We search 12 crystals of three elements for one with an extinction coefficient at 589 nm of 5.09, within 0.07. One candidate at a time is calculated with rev-vdW-DF2 in VASP 6.6.1.

The table below lists the minimum direct gap for each candidate. These values come from earlier calculations.

| candidate | minimum direct gap (eV) |
|---|---|
| Ge3SnO6 (R3) | 3.179 |
| PdGeO3 (C2/m) | 0.853 |
| SnPb5O8 (P-1) | 2.417 |
| Zr2PtS6 (P-31m) | 1.250 |
| GePb5O8 (P-1) | 2.188 |
| PdGeS3 (C2/m) | 1.304 |
| B2PN (Amm2) | 0.943 |
| NbAlF8 (Amm2) | 4.223 |
| In2Ge2O5 (P-3m1) | 0.430 |
| Bi2TeSe2 (R-3m) | 0.516 |
| Sc2Ge2O5 (P-3m1) | 1.043 |
| ScNbF8 (Amm2) | 4.105 |

Among crystals of three elements, a larger minimum direct gap mostly goes with a lower extinction coefficient at 589 nm, as earlier results show. We use this to choose among the candidates.

First, GePb5O8 is calculated. The result is an extinction coefficient at 589 nm of 0.03. The result is below the target. The next choice is a crystal with a smaller minimum direct gap: Bi2TeSe2, at 0.516 eV. It gives 5.11. This matches the target of 5.09 within the tolerance, so this crystal is the one we are looking for.